# Searching among crystals of four elements for a given band gap

Among 10 crystals of four elements, we look for one whose band gap comes to 1.27 eV, allowing 0.08 eV. The band gap is obtained with PBE0@PBE in GPAW, candidate by candidate. For the structures themselves, a prior relaxation with PBE+D3(BJ) was used.

For every candidate the mean atomic mass is known in advance. The values are given below.

| candidate | structure | mean atomic mass (u) |
|---|---|---|
| InAgP2O6 | C2 | 38.06 |
| PtSn2Se4S2 | Cm | 90.28 |
| ZrCdBr2O2 | P4mm | 65.91 |
| Sb2SeSI2 | Pmn2_1 | 101.39 |
| Al4Te2SeS | P3m1 | 59.27 |
| Ga4TeSe2S | P2/m | 74.56 |
| WMo3Se3S5 | Pm | 72.41 |
| InBiTeSe2 | R3m | 121.87 |
| AgAsH4O4 | P2/m | 25.08 |
| W2MoSe3S3 | Cm | 88.52 |

For crystals of four elements, earlier results link a higher mean atomic mass to a smaller band gap in most cases. The choice of the next candidate follows this rule. The search starts with Sb2SeSI2. Its band gap is 2.74 eV. Above the target as it is, this result calls for a crystal with a higher mean atomic mass. The choice falls on InBiTeSe2, with 121.87 u, which gives 1.23 eV. Here the target of 1.27 eV is met, and the crystal in question has been found after two runs.